Finding the biaxial strain in the (001) plane at which Li2O (antifluorite) has the desired c-axis lattice thermal conductivity at 300 K

The aim is to find the biaxial strain in the (001) plane at which the c-axis lattice thermal conductivity at 300 K of Li2O (antifluorite) comes to 14.56 W/(m K), within 0.50 W/(m K). Calculations with PET-OMAD-S in UPET are used for this. The available settings are limited to -2, -1, +1 and +2 %, and no runs can be made at other values.

The initial run at −2 % gives a value of 25.16 W/(m K). The first value, obtained at the extreme setting, exceeds the target. Only one side is left open, and the next run, with +1 %, gives 15.99 W/(m K). Going further in the same direction, to +2 %, gives 13.74 W/(m K). No setting meets the tolerance. The target of 14.56 W/(m K) lies between the results for +1 % and +2 %, which are neighbouring settings, but neither result is close enough. The closer of the two is +2 %, with 13.74 W/(m K). A straight line between the two results reaches the target at about +1.6 %.